We require the biaxial strain in the (0001) plane that brings the band gap of B2PN (R3m) to 0.501 eV (tolerance 0.030 eV). Runs were made with GPAW 26.7.0 at the MS2 level. Structural relaxation was carried out separately, with PBE, prior to these calculations. Only the settings -1.5, -0.75, 0, +0.75 and +1.5 % are available for calculation.

The first run, at -0.75 %, gives 0.592 eV. This is too high, and a single run does not show which way to go, so a second run was made at 0 %. It gives 0.733 eV. On a linear estimate the target lies at roughly -1.23 %, so the next run was at -1.5 %. It gives 0.435 eV. No available setting is acceptable. The results for -1.5 % and -0.75 %, adjacent in the range, lie either side of the target of 0.501 eV but both outside tolerance. -1.5 % gives the nearer value, 0.435 eV, and linear interpolation suggests about -1.18 %.